# Looking through crystals that contain sulfur for a given effective hole mass

Which of 11 crystals that contain sulfur has an effective hole mass of 0.862 mₑ, within 0.040 mₑ? To find out, the effective hole mass is calculated with LDA in GPAW 26.7.0 with local orbitals for one candidate at a time. Before these calculations, the structures were relaxed with a different method, r2SCAN+rVV10. For each candidate, the band gap is already known from earlier calculations, and we list it below.

| candidate | band gap (eV) |
|---|---|
| BePbS2 (P-6m2) | 1.09 |
| Sn4TeSe2S (Pm) | 0.51 |
| Ge4Te2SeS (Pm) | 0.31 |
| Ge2SeS (Pmc2_1) | 0.92 |
| Sn2SeS (Pmc2_1) | 0.57 |
| GeAs4Te6S (P-3m1) | 0.36 |
| Pb4TeSe2S (Pm) | 0.36 |
| GeBi4Te6S (P-3m1) | 0.43 |
| Sn8Te3Se4S (Pm) | 0.56 |
| SnPbSeS (Amm2) | 0.48 |
| SnPS3 (R-3) | 1.41 |

Among crystals that contain sulfur, a larger band gap mostly goes with a larger effective hole mass, as earlier results show. This tells us which candidates to try first.

The search opens with Ge2SeS, which gives 1.367 mₑ. This is too high, so the next candidate should have a smaller band gap. We take SnPbSeS, with a band gap of 0.48 eV, and obtain 0.130 mₑ. We are below the target, so a crystal with a larger band gap comes next. For Sn2SeS, with 0.57 eV, the value is 0.858 mₑ. The result agrees with the target within the tolerance, so the search ends with this crystal.